Finding the share of Cs replaced by K that gives Cs (bcc) a chosen lattice parameter a

We look for the share of Cs replaced by K at which Cs (bcc) has a lattice parameter a of 5.8266 Å. A result within 0.0500 Å of this counts as a match. All runs use r2SCAN in VASP. Only the following settings are open to us for calculations: 0, 25, 50, 75 and 100 %. Any answer must come from one of these.

We begin at 75 %. This first run gives 5.5656 Å. This is too low. From one run alone we cannot tell which way to move, so a second run is made at 25 %. It gives 5.9962 Å. A linear estimate from the last two runs puts the target at about 45 %. The nearest setting we can use is 50 %, which gives 5.8098 Å. This is close enough to the target of 5.8266 Å, so the search ends after three runs.